Which of 14 crystals that contain oxygen has a band gap of 1.01 eV, within 0.10 eV? I calculate the band gap candidate by candidate with r2SCAN in the unnamed plane-wave code. Earlier calculations give the following formation energy for the candidates.

\begin{tabular}{lrr}
\hline
candidate & structure & formation energy (eV/atom) \\
\hline
Ba3In2S3O3 & Imm2 & -1.925 \\
LiNbO3 & C2/m & -2.738 \\
ZrHfTi2O8 & C222 & -3.502 \\
Li2TaVO6 & R-3 & -2.650 \\
Sc2Ge2O7 & C2/m & -2.768 \\
Sr2ZrTiO6 & I4/m & -3.514 \\
InAsO4 & Cmmm & -1.442 \\
YScV2O8 & I-4 & -3.186 \\
In2Si2O7 & Fd-3m & -2.401 \\
HfGeO3 & cubic perovskite & -2.216 \\
LaYO3 & P-6m2 & -3.510 \\
Zn2CdO3 & P6\_3mc & -1.437 \\
Mg4HfTiO8 & C2/m & -3.195 \\
W3MoO12 & P4 & -2.241 \\
\hline
\end{tabular}

For crystals that contain oxygen, earlier results show the formation energy and the band gap mostly moving in opposite directions: a higher formation energy, a smaller band gap. I choose the candidates with this in mind.

1. The first candidate is Sc2Ge2O7, which gives 5.07 eV.
2. Too high. The next candidate has a higher formation energy: InAsO4 (-1.442 eV/atom). The result is 0.78 eV.
3. With the result below the target, I go to a lower formation energy and calculate Ba3In2S3O3 (-1.925 eV/atom). It gives 1.03 eV.

Ba3In2S3O3 meets the target of 1.01 eV with 1.03 eV. The search took three runs.